### Selecting among crystals that contain tellurium by their band gap

This page records a search among 12 crystals that contain tellurium for a band gap of 3.30 eV (tolerance 0.09 eV). Each candidate was calculated individually with CAM-B3LYP as implemented in VASP. Structural relaxation was carried out beforehand with r2SCAN, and the resulting structures were used without further change. The mean atomic mass is available for all candidates and is tabulated here.

| candidate | structure | mean atomic mass (u) |
|---|---|---|
| HgTe | wurtzite | 164 |
| ZnTe | zinc blende | 96 |
| In2CuAuTe4 | I-4 | 125 |
| ZnCd3Te2Se2 | P3m1 | 102 |
| MgCd3Te2Se2 | P3m1 | 97 |
| Cd5HgTe6 | P31m | 127 |
| AlIn3Cu2Au2Te8 | C2 | 120 |
| YAgTe2 | P3m1 | 113 |
| CdTe | wurtzite | 120 |
| CdHg5Te6 | P31m | 157 |
| Al4CdAs4Te | R3m | 65 |
| Cd2HgTe3 | Cmc2_1 | 135 |

In earlier results for crystals that contain tellurium, crystals with a higher mean atomic mass have mostly shown a smaller band gap. This observation is used to choose among the candidates.

The first candidate is Cd5HgTe6, whose band gap comes out as 3.61 eV.

The value lies above the target. Cd2HgTe3, whose mean atomic mass is higher at 135 u, is therefore calculated next and gives 3.34 eV.

This is the crystal that was looked for, and the search concludes after two runs.